Target: an ionisation energy of 4.740 eV, within 0.050 eV, among 11 films that contain sulfur. Each candidate is calculated in turn using LDA in CP2K 2026.2. Below is the band gap of each candidate, taken from earlier calculations.

```
candidate,crystal structure,film,band gap (eV)
GaInSeS(100),Pmn2_1,7.7 Å,1.1
Zn7Al7As2P5S7(11-20),–,"13 Å, As at the surface",1.7
CdHgSeS(11-20),R3m,6.3 Å,1.1
Zn2SeS(11-20),R3m,3.9 Å,2.7
Cu6Ag2SO3(0001),–,"12 Å, S at the surface",1.0
SnS(010),Pnma,4.0 Å,1.0
CaSO4(100),Cmcm,10.5 Å,5.7
Al2CS(11-20),R3m,6.9 Å,1.1
Pb2SeS(11-20),R3m,6.3 Å,0.5
Pb4SeS3(10-10),R-3m,3.6 Å,0.6
ZnCd4Se2S3(100),Imm2,4.1 Å,2.1
```

In films that contain sulfur, as earlier results show, a higher ionisation energy mostly accompanies a larger band gap. The search uses this as a guide.

The search starts with Pb2SeS(11-20), which gives 4.657 eV. The last result is too low, so a crystal with a larger band gap comes next: Pb4SeS3(10-10), at 0.6 eV. It gives 4.755 eV. This crystal is the one sought, and the search ends.